Which of 12 crystals that contain arsenic comes to a band gap of 1.621 eV, within 0.040 eV? Calculations with G0W0@PBEsol in VASP, made one candidate at a time, answer this. All structures had first been relaxed using PBEsol. The mean atomic mass of each candidate is already known and is listed below.

```
candidate          mean atomic mass (u)
Mg2As2O7 (C2/m)                      28
Al3GaAs2P2 (P3m1)                    45
Mg2AsI (R3m)                         63
Ga2AsP (Pmn2_1)                      61
BaMg2As2 (P-3m1)                     67
Al2In3SbAs4 (Cm)                     82
OsAs2 (Pnnm)                        113
Al2In2SbAsP2 (Pm)                    68
Al4Sb3As (P3m1)                      69
GaInAsP (Pmm2)                       73
AlInSbAs (Pmm2)                      85
Al4AsP3 (P-43m)                      34
```

The choice was guided by earlier results for crystals that contain arsenic, in which a higher mean atomic mass mostly came with a smaller band gap. I began with Al4Sb3As, which gave 0.941 eV. The value was too low. Ga2AsP has a lower mean atomic mass (61 u) and gave 1.781 eV. A straight line through the last two results put the target at a mean atomic mass of about 63 u. Of the remaining candidates, Mg2AsI came nearest (63 u) and gave 1.614 eV. This crystal is the one that was sought, and the search ended after three runs.